# Crystals of space group P2/m: screening by mean nearest-neighbour distance

Among 10 crystals of space group P2/m, the one with a mean nearest-neighbour distance of 2.09 Å, within 0.03 Å, is sought. Candidates are calculated one after another with LDA, using VASP. The mean atomic mass of each candidate is already known and is listed below.

```json
[
  {"candidate": "HfNbV2S8", "mean atomic mass (u)": 52},
  {"candidate": "Fe3NiAu4", "mean atomic mass (u)": 127},
  {"candidate": "WMo7", "mean atomic mass (u)": 107},
  {"candidate": "Mg4CdNiO6", "mean atomic mass (u)": 30},
  {"candidate": "HfNbV2O8", "mean atomic mass (u)": 42},
  {"candidate": "Fe3Au5", "mean atomic mass (u)": 144},
  {"candidate": "HfNbV2Se8", "mean atomic mass (u)": 84},
  {"candidate": "ZrGe3O8", "mean atomic mass (u)": 36},
  {"candidate": "ScInCu2O4", "mean atomic mass (u)": 44},
  {"candidate": "BiSbTe3", "mean atomic mass (u)": 143}
]
```

The choice was guided by a trend found in earlier results for crystals of space group P2/m: where the mean atomic mass is higher, the mean nearest-neighbour distance is mostly larger as well.

The first candidate is BiSbTe3, with a calculated mean nearest-neighbour distance of 3.04 Å.

To lower the result, a candidate with a lower mean atomic mass is selected: Mg4CdNiO6 (30 u), giving 2.08 Å.

Its value lies within the tolerance, and it is thus the crystal sought.